**Search for a target band gap among crystals of space group P-4m2 that contain germanium**

Among 12 crystals of space group P-4m2 that contain germanium, we seek one with a band gap of 0.52 eV within 0.10 eV. The band gap is calculated for one candidate at a time with PBE in CP2K. Prior to these calculations, all structures had been relaxed using PBEsol.

The following table gives the known mean atomic mass for all candidates.

```
candidate      mean atomic mass (u)
NiPd2IrGe2                      102
Hf2NiPtGe2                      126
Li4Ti2SiGeO10                    21
Zr2SiGeO8                        34
Si7Ge                            34
Ti2Ni2SiGe                       52
ZrNbGe2O8                        38
Zr2NiPtGe2                       97
Li4Hf2SiGeO10                    36
Hf4SiGeSn2O16                    55
Zr2GeSnO8                        42
Ti3GeO8                          29
```

Within crystals of space group P-4m2 that contain germanium, a higher mean atomic mass has mostly been found together with a smaller band gap in previous results, and this observation informs which candidate is examined next.

1. For the first candidate, Hf4SiGeSn2O16, the calculation yields 3.36 eV.
2. The value lies above the target. The next candidate, Hf2NiPtGe2, has a higher mean atomic mass of 126 u and gives 0.43 eV.

This crystal is therefore the one sought, and the search ends after two runs.